Screening crystals that contain oxygen by minimum direct gap

Using HSE06@PBE in GPAW, I calculate the minimum direct gap of 10 crystals that contain oxygen one at a time until one gives 4.62 eV within 0.10 eV. I used structures that had been relaxed beforehand with PBEsol. I already have the mean atomic mass for every candidate, as listed here.

```
candidate  structure  mean atomic mass (u)
ZrSi3O8         Fmm2                 25.29
CaMgGe2O6        R-3                 30.56
RbAgO         I4/mmm                 69.78
Cd2Sb2O7       Fd-3m                 52.76
TaNO          P2_1/c                 70.32
KLiNb2O6          R3                 32.78
Mg2SnO4         Pbam                 33.05
CaZn2CdO4         Pm                 43.41
Na2TaNbO6        R-3                 41.58
MgSnB2O6         R-3                 26.06
```

My choice was guided by earlier results for crystals that contain oxygen. In these, a higher mean atomic mass mostly comes with a smaller minimum direct gap.

1. The first candidate is CaZn2CdO4, with a minimum direct gap of 2.60 eV.
2. Too low, so next comes MgSnB2O6 with a lower mean atomic mass of 26.06 u, giving 5.82 eV.
3. Drawing a straight line through the last two results, I expect the target at a mean atomic mass of about 32.53 u. KLiNb2O6, with 32.78 u, is nearest and gives 4.58 eV.

With this result, the search is complete. This is the crystal I was after.